Let's find the pressure at which the basal-plane product of resistivity and mean free path of NbB2 (P6/mmm) hits 6.060 ×10⁻¹⁶ Ω m², within 0.007 ×10⁻¹⁶ Ω m². We use Quantum ESPRESSO with PBE for each run. The settings we can run are 0, 2.5, 5 and 10 GPa, and those are the only ones available to us.

At 0 GPa, our first calculation comes out at 6.114 ×10⁻¹⁶ Ω m².

Since the first run sat at one end of the range and its value was already too high, there is only one direction left to go. So we move to 5 GPa, which gives 6.040 ×10⁻¹⁶ Ω m².

From the last two runs, a linear estimate says about 3.6 GPa. We go to 2.5 GPa, as close as we can get, and the result is 6.073 ×10⁻¹⁶ Ω m².

There is no setting left to try. Between 2.5 GPa and 5 GPa, which are neighbours, the result passes 6.060 ×10⁻¹⁶ Ω m², but both runs fall outside the tolerance. We report 2.5 GPa as the closest, with 6.073 ×10⁻¹⁶ Ω m², and note that a straight line between the two results gives about 3.5 GPa.